### Finding the biaxial strain in its plane that gives ZrHfS4 (single layer) a desired mean nearest-neighbour distance

At which biaxial strain in its plane does the mean nearest-neighbour distance of ZrHfS4 (single layer) come to 2.560 Å, within 0.001 Å? We settle this by calculations with PET-MAD-S 1.6 in UPET. Calculations are available only at the following settings: -1, 0, +1 and +2 %.

At -1 %, the first run gives 2.545 Å. With the result too low, we can rely on a simple physical fact: stretching a crystal usually moves its atoms apart. The setting that this suggests next is 0 %, and it gives 2.552 Å. A linear estimate from the last two points puts the target near +1.1 %, so we run at +1 %, the closest setting, and obtain 2.560 Å. This is within the tolerance, so the search ends here after three runs.